## Dependence of the band gap of KYS2 (R-3m) on biaxial strain in the (0001) plane

Calculations with PBEsol, performed in CP2K, were used to establish at which biaxial strain in the (0001) plane the band gap of KYS2 (R-3m) came to 2.18 eV within a tolerance of 0.01 eV. No settings other than -1.5, -0.75, 0, +0.75 and +1.5 % could be used for the runs.

At 0 %, the initial calculation yielded 2.15 eV. The result fell short of the target. With only one run, the direction of change was not yet known, so a further run was made at +0.75 %, which gave 2.20 eV. The search therefore found no suitable setting. Of the two neighbouring settings 0 % and +0.75 %, whose results lay on either side of the target of 2.18 eV, +0.75 % was closer, with 2.20 eV. Linear interpolation gave an estimate of about +0.45 %.